The aim of this part was to find the strain along [100] under uniaxial stress at which the mean nearest-neighbour distance of SiGe2Pb (P-4m2) reached 2.5387 Å, within 0.0006 Å. To answer this, calculations were run with PET-OMat-S in UPET 0.3.1. For this question, the available settings were -1.2, 0, +1.2 and +2.4 %, and each run used one of these values.

I started at 0 %, which gave 2.5450 Å.
At this point the value was too high. From physics, stretching a crystal usually moves its atoms apart. Following this, -1.2 % was run next and gave 2.5385 Å.
This met the target of 2.5387 Å within the tolerance, so the search was complete.